**Target mean nearest-neighbour distance search across crystals that contain silicon**

Which of 14 crystals that contain silicon reaches a mean nearest-neighbour distance of 2.399 Å, within 0.030 Å? We compute candidates one by one using PBEsol in VASP 6.6.1. The mean atomic mass is already known for every candidate:

| candidate | mean atomic mass (u) |
|---|---|
| TaV3Si3Ge (Pm) | 61 |
| Nb2MoSi6 (C222) | 50 |
| La2Sc2SiPb (I4mm) | 101 |
| RbAlSiO4 (P6_3) | 29 |
| ZnBeSi2As4 (I-42m) | 54 |
| Nb2PtSi2 (Immm) | 87 |
| HfSi (Cmmm) | 103 |
| IrSi (zinc blende) | 110 |
| NbSiGeC (P3m1) | 51 |
| ZnSi2GeP4 (I-4) | 40 |
| HfCoNiSi2 (I-4m2) | 70 |
| Si4GeSn3 (Cm) | 68 |
| HfSi2GeO8 (C222) | 36 |
| Mn2GaCo4Si (P4/nmm) | 55 |

Earlier results for crystals that contain silicon show that those with a higher mean atomic mass mostly have a larger mean nearest-neighbour distance. This guides the choice of candidates. First candidate: ZnBeSi2As4. Its mean nearest-neighbour distance comes out at 2.289 Å. We need a higher value and turn to TaV3Si3Ge, with a higher mean atomic mass of 61 u. It returns 2.524 Å. A straight line through the last two results puts the target at a mean atomic mass of about 57 u. Of the candidates left, Mn2GaCo4Si comes nearest (55 u) and gives 2.403 Å. The result meets the target of 2.399 Å, so this crystal is the answer.